At which biaxial strain in the (0001) plane does ZrHf4CN4 (R3m) attain a volume per atom of 11.65 Å³ within 0.03 Å³? I address this question with PET-MAD-S 1.6 in UPET 0.3.1. The settings available to me were -2, -1, 0, +1 and +2 %, and I have no results in between.

The initial run at 0 % gives a value of 11.92 Å³.

At this point my result was too high. It is known that stretching a crystal usually gives it more volume, so the next setting I chose was -2 %, and it yielded 11.64 Å³.

The result agrees with 11.65 Å³ within the tolerance, which concluded the search. In total I made two runs.

By interpolation between the runs, a value of exactly 11.65 Å³ corresponds to roughly -1.93 %.